For Na2ReI6 (single layer), we look for the share of I replaced by Br that gives a formation energy of -0.75 eV/atom within 0.02 eV/atom. Each run is a calculation with PBEsol in GPAW 26.7.0. Calculations can be carried out only at the following settings: 0, 33.3, 50, 83.3 and 100 %.

A first calculation is made at 50 %. The result is -0.83 eV/atom.

This is too low. Since a single run does not show in which direction to proceed, a second run is made at 83.3 %. It gives -0.93 eV/atom.

According to a straight line through the last two points, the target lies at roughly 23 %. At 33.3 %, the nearest available setting, the value is -0.79 eV/atom.

The last step went in the right direction but not far enough, so the next run is made further on, at 0 %. It gives -0.69 eV/atom.

Since 0 % and 33.3 % are neighbouring settings whose results bracket the target of -0.75 eV/atom, and neither result is within the tolerance, no available setting satisfies the condition. The nearest result is -0.79 eV/atom, obtained with 33.3 %. By linear interpolation the target corresponds to about 20 %.